Screening crystals of two elements by maximum zone-centre phonon frequency without LO shift

Using SevenNet-0+D3(BJ) in SevenNet 0.13.0, I calculated the maximum zone-centre phonon frequency without LO shift for one candidate at a time, to find which of 12 crystals of two elements reaches 174.61 cm⁻¹ within 20.00 cm⁻¹. The following table gives the volume per atom of the candidates, taken from earlier calculations.

| candidate | structure | volume per atom (Å³) |
|---|---|---|
| Sn3N4 | I-43d | 15.1 |
| ZrO2 | I4_1/amd | 14.7 |
| InS | P-6m2 | 26.0 |
| C5Br4 | P2_1/c | 21.5 |
| InTe | P6_3/mmc | 35.6 |
| HfO2 | I4_1/amd | 14.0 |
| Sb2Se3 | R-3m | 26.3 |
| Al2O3 | R-3c | 8.6 |
| SiS2 | CdI2 type | 18.3 |
| Sb2S3 | R-3m | 23.6 |
| Sb2Te3 | R-3m | 31.3 |
| MoO2 | R3m | 11.9 |

For crystals of two elements, earlier results indicate that the maximum zone-centre phonon frequency without LO shift is mostly lower where the volume per atom is larger. The choice of candidates followed this.

1. The search began with MoO2, which gave 780.16 cm⁻¹.
2. Since this exceeds the target, I turned to a crystal with a larger volume per atom, namely Sb2Se3 (26.3 Å³), and obtained 187.95 cm⁻¹.

This is the crystal I was looking for, so the search ends here.